## Effective electron mass across crystals that contain tin

I used TASK in GPAW to find which of 9 crystals that contain tin reaches an effective electron mass of 0.429 mₑ. The tolerance was 0.010 mₑ, and each run covered one candidate. The crystal structures had been relaxed beforehand with rev-vdW-DF2, a different method from the one used here. From earlier calculations we have the band gap for each candidate:

```json
[
  {"candidate": "SrSnO2 (P4mm)", "band gap (eV)": 1.651},
  {"candidate": "Sn2SbS2Br3 (Cmc2_1)", "band gap (eV)": 1.593},
  {"candidate": "BaSnO2 (P4mm)", "band gap (eV)": 1.355},
  {"candidate": "Sn4TeSeS2 (Pmm2)", "band gap (eV)": 0.663},
  {"candidate": "Ge2Sn2TeSe3 (Pm)", "band gap (eV)": 0.994},
  {"candidate": "Zn5Sn3TeSe7 (Pm)", "band gap (eV)": 2.308},
  {"candidate": "GeSnO2 (Cmc2_1)", "band gap (eV)": 2.474},
  {"candidate": "MgSnS2 (P4mm)", "band gap (eV)": 1.564},
  {"candidate": "Ge5Sn3TeSe7 (Pm)", "band gap (eV)": 1.109}
]
```

The choice was guided by earlier results for crystals that contain tin. In those, a larger band gap mostly came with a larger effective electron mass.

The first candidate is SrSnO2. Its effective electron mass comes out as 0.598 mₑ.

The value is too high. Next came Ge2Sn2TeSe3, with a smaller band gap of 0.994 eV. That gives 0.213 mₑ.

Joining the last two results with a straight line, the target falls at a band gap of about 1.363 eV. Of the remaining crystals, BaSnO2 is closest, at 1.355 eV. It gives 0.429 mₑ.

With 0.429 mₑ, BaSnO2 is within the tolerance. The search ended after three runs.